### Picking out one of the films with (11-20) faces that contain silver by its work function

Which of these 13 films with (11-20) faces that contain silver has a work function of 4.513 eV, within 0.030 eV? I calculated the work function one candidate at a time with PBEsol in VASP.

Here is the mean nearest-neighbour distance for each candidate, taken from earlier calculations.

| candidate | crystal structure | film | mean nearest-neighbour distance (Å) |
|---|---|---|---|
| CoAg(11-20) | WC type | 5.3 Å | 2.40 |
| CdAg(11-20) | WC type | 9.0 Å | 2.83 |
| Ag2F(11-20) | CdI2 type | 4.4 Å | 2.39 |
| BaAgAs(11-20) | P6_3/mmc | 6.8 Å | 2.79 |
| InAg(11-20) | WC type | 6.4 Å | 2.78 |
| InAgSn(11-20) | P3m1 | 6.9 Å | 2.79 |
| AgSbTe2(11-20) | R-3m | 8.6 Å | 2.82 |
| Sr2AgPtAs2(11-20) | P-6m2 | 8.7 Å | 2.65 |
| Al4Ag3(11-20) | R3m | 4.4 Å | 2.59 |
| CrAgTe2(11-20) | P-3m1 | 4.2 Å | 2.68 |
| AgAu2Sn(11-20) | P-6m2 | 4.2 Å | 2.71 |
| Al6Ag(11-20) | R-3 | 11.3 Å | 2.76 |
| Al3CuAg(11-20) | P3m1 | 4.2 Å | 2.55 |

The choice leans on earlier results for films with (11-20) faces that contain silver, where a larger mean nearest-neighbour distance has mostly meant a smaller work function.

1. I started with AgSbTe2(11-20), which gives a work function of 4.388 eV.
2. Too low. Going to a smaller mean nearest-neighbour distance, I picked Al6Ag(11-20) (2.76 Å), which gives 4.194 eV.
3. With Al6Ag(11-20), the result moved off target despite its mean nearest-neighbour distance. The search goes on. To raise the result, a crystal with a smaller mean nearest-neighbour distance is required, and Al4Ag3(11-20), with 2.59 Å, is selected. It gives 4.492 eV.

So this crystal is the one, and no further candidates need checking.